**Finding the biaxial strain in the (100) plane that gives Mg2SiSnN4 (I-4) a chosen mean nearest-neighbour distance**

Goal: a mean nearest-neighbour distance of 1.899 Å for Mg2SiSnN4 (I-4), within 0.001 Å, by choosing the biaxial strain in the (100) plane. Method: PBEsol, run in VASP. Runs are available only at -3, -1.5, 0, +1.5 and +3 %.

The starting point is -3 %. There the value is 1.868 Å. So far the value is too low. We know that stretching a crystal usually moves its atoms apart. The search therefore moves to 0 %. The result is 1.885 Å. The last two runs define a straight line. That line hits the target at roughly +2.5 %. The run at +3 %, the nearest setting, gives 1.898 Å. The result is close enough to 1.899 Å. The search is complete after three runs.

Here is the full list of runs, in the order in which they were made.

| strain (%) | mean nearest-neighbour distance (Å) |
|---|---|
| -3 | 1.868 |
| 0 | 1.885 |
| 3 | 1.898 |